At what share of Ti replaced by Hf does the lattice parameter a of TiB2 (P6/mmm) come to 3.0531 Å, within 0.0050 Å? To answer this, we carried out PET-OMAD-S calculations with UPET. Runs could be performed only at 0, 25, 50, 75 and 100 %.

We started at 100 %, which gives 3.1272 Å. Because the first run was made at an extreme setting and its value came out too high, the search can move in one direction only. With 50 %, the result is 3.0781 Å.

Fitting a straight line to the last two points gives an estimate of about 25 %. The next run is at the nearest available setting, 25 %, and gives 3.0512 Å. That result lies within the tolerance, so the search stops after three runs.